### Searching point defects in crystals that contain copper for a given change in volume per atom

Target: change in volume per atom equal to 4.1 % within 0.2 %, among 12 point defects in crystals that contain copper. Method r2SCAN, code unnamed, one candidate per run. Known distances to the site's neighbours from earlier calculations, per candidate:

| candidate | crystal structure | defect | mean distance to neighbours (Å) |
|---|---|---|---|
| Cu2ZnSnSe4 | I-42m | Y-doped, cell of 32 atoms | 2.706 |
| Cu | fcc | As-doped, cell of 27 atoms | 2.574 |
| CaCuO2 | P4/mmm | S-doped, cell of 32 atoms | 2.091 |
| KCu4S3 | P4/mmm | Y-doped, cell of 32 atoms | 3.560 |
| Al2Cu | I4/mcm | 12.5% Cd | 2.678 |
| Cu3AsS4 | I-42m | Sn-doped, cell of 32 atoms | 2.413 |
| Cu2O | Pn-3m | Re-doped, cell of 24 atoms | 1.893 |
| CuPt | R-3m | Ag-doped, cell of 32 atoms | 2.703 |
| HfCu2P2 | P-3m1 | Ta-doped, cell of 30 atoms | 2.612 |
| Ba2CuO3 | Immm | S-doped, cell of 30 atoms | 2.269 |
| Cu2ZnSnS4 | I-4 | Y-doped, cell of 32 atoms | 2.587 |
| AlCuS2 | I-42d | Ge-doped, cell of 32 atoms | 2.415 |

Among point defects in crystals that contain copper, a larger distance to the site's neighbours has mostly gone with a smaller change in volume per atom in earlier results, so the search uses that.

1. Starting with Ta-doped HfCu2P2, the change in volume per atom comes out as -0.9 %.
2. Too low, so next a crystal with a smaller distance to the site's neighbours: S-doped CaCuO2 (2.091 Å), which gives 4.6 %.
3. From a straight-line estimate the target should lie at a distance to the site's neighbours of about 2.138 Å. Next is S-doped Ba2CuO3 (2.269 Å), giving 4.2 %.

This crystal meets the target within the tolerance. Total: three runs.